# Tuning the density of BaSrHf2O6 (P4/mmm) by biaxial strain in the (100) plane

The question is which biaxial strain in the (100) plane gives BaSrHf2O6 (P4/mmm) a density of 7.787 g/cm³, within 0.020 g/cm³. It was answered by calculations with PBEsol in VASP. Bear in mind that we can only look at -2, -1, 0, +1 and +2 %, since those are the settings for which runs can be done here.

The first run, at 0 %, gives 8.020 g/cm³. The value so far is too high. Since stretching a crystal usually lowers its density, the next setting to try is +1 %, which gives 7.896 g/cm³. A straight-line estimate through the last two runs lands at about +1.9 %. Since +2 % is the nearest available setting, that was run next, giving 7.775 g/cm³. That is close enough to the target of 7.787 g/cm³, and the search ends.

Each run discussed above appears in the table below, in the order it was performed.

| strain (%) | density (g/cm³) |
|---|---|
| 0 | 8.020 |
| 1 | 7.896 |
| 2 | 7.775 |